**The transverse strain of WMoSe3S (P3m1) as a function of strain along [11-20] under uniaxial stress**

For WMoSe3S (P3m1), we need the strain along [11-20] under uniaxial stress at which its transverse strain comes to -0.30 % within 0.03 %. We find it with MACE-MPA-0+D3(BJ) runs in MACE 0.3.16. Runs can only be done at -1.6, -0.8, +0.8 and +1.6 %.

A first run at -0.8 % returns 0.15 %. The value so far is too high. Since a crystal that is stretched in one direction usually shrinks across it, the next run uses +0.8 %, which gives -0.15 %. Linearly, the last two runs point to about +1.60 %. Running at +1.6 %, the nearest available, yields -0.29 %. The target of -0.30 % is thus met within the tolerance after three runs.